This exercise looks for a change in volume per atom of 2.50 %, within 0.07 %, among 10 antimony-doped crystals that contain silicon. Candidates are run one after the other with HSE06 in the unnamed code.

Earlier calculations give the distance to the site's neighbours for every candidate. These values are collected in the following table.

| candidate | crystal structure | defect | mean distance to neighbours (Å) |
|---|---|---|---|
| MgCu2SiS4 | Pmn2_1 | Sb-doped, cell of 32 atoms | 2.489 |
| ZrSiO4 | I4_1/a | Sb-doped, cell of 48 atoms | 1.955 |
| YSi2 | I4_1/amd | Sb-doped, cell of 54 atoms | 2.654 |
| Hf5Si3 | P6_3/mcm | Sb-doped, cell of 32 atoms | 2.965 |
| ZnCu2SiSe4 | Pmn2_1 | Sb-doped, cell of 32 atoms | 2.636 |
| RuSi | CsCl type | Sb-doped, cell of 32 atoms | 2.594 |
| Nb5Si3 | P6_3/mcm | Sb-doped, cell of 32 atoms | 2.883 |
| Zr3Ti3SiGe2 | P-62m | Sb-doped, cell of 54 atoms | 2.870 |
| ZnSiN2 | Pna2_1 | Sb-doped, cell of 32 atoms | 2.042 |
| Hf3Si2 | P4/mbm | Sb-doped, cell of 30 atoms | 2.841 |

Among antimony-doped crystals that contain silicon, a larger distance to the site's neighbours has mostly gone with a smaller change in volume per atom in earlier results. The search uses this to choose candidates. The search begins with Sb-doped Hf3Si2, which gives 1.65 %. The value is too low. Sb-doped MgCu2SiS4, with a smaller distance to the site's neighbours of 2.489 Å, comes next and gives 3.26 %. The last two results, joined by a straight line, point to a distance to the site's neighbours near 2.655 Å. Running Sb-doped YSi2, whose distance to the site's neighbours of 2.654 Å is the nearest among those left, gives 1.99 %. A straight line through the last two results puts the target at a distance to the site's neighbours of about 2.588 Å. Of those left, Sb-doped RuSi comes nearest (2.594 Å), and it gives 2.51 %. This crystal meets the target of 2.50 %, and the search stops here.